We calculate the effective hole mass of 10 crystals that contain antimony one by one with r2SCAN+rVV10 in VASP until one reaches 0.20 mₑ within 0.01 mₑ. Before these calculations, the crystal structures are relaxed with PBEsol. Earlier calculations give the minimum direct gap of each candidate, as the following table lists.

| candidate | structure | minimum direct gap (eV) |
|---|---|---|
| AlIn3SbAs3 | Pmm2 | 0.4 |
| Al4Sb2AsP | Cm | 1.3 |
| LiSbTe2 | P-3m1 | 1.0 |
| Ga5SbAs2P2 | I-4m2 | 0.9 |
| BiSbTe3 | Pnma | 0.6 |
| Ga4Sb2AsP | Cm | 0.6 |
| Al5Ga2InSb2As6 | Pm | 1.0 |
| GaAlSb2 | I-42d | 1.2 |
| AlGa5Sb6 | P3m1 | 0.4 |
| AlIn2Sb2P | Imm2 | 0.5 |

For crystals that contain antimony, earlier results link a larger minimum direct gap to a mostly larger effective hole mass, and the search relies on this link.

For the first candidate, Al5Ga2InSb2As6, the calculation yields 0.30 mₑ. We continue with BiSbTe3, whose minimum direct gap is smaller at 0.6 eV, because the last result is too high. This yields 0.20 mₑ. The value lies within the tolerance, so this is the crystal in question and no further candidates need checking.